To find the strain along [1-100] under uniaxial stress that brings the transverse strain of ZrWMo4N6 (P3m1) to -0.358 % (tolerance 0.070 %), we ran a series of r2SCAN calculations in VASP. Within this study, runs can be made at -3, -1.5, +1.5 and +3 % and at no other setting.

Our initial setting of -1.5 % gives 0.368 %. At this stage the result was too high. It is known that a crystal that is stretched in one direction usually shrinks across it, so +3 % was chosen next, giving -0.698 %. A straight line through the last two runs reaches the target at about +1.6 %. The nearest available setting, +1.5 %, gives -0.357 %. This lies within the tolerance, and the search for -0.358 % ended after three runs.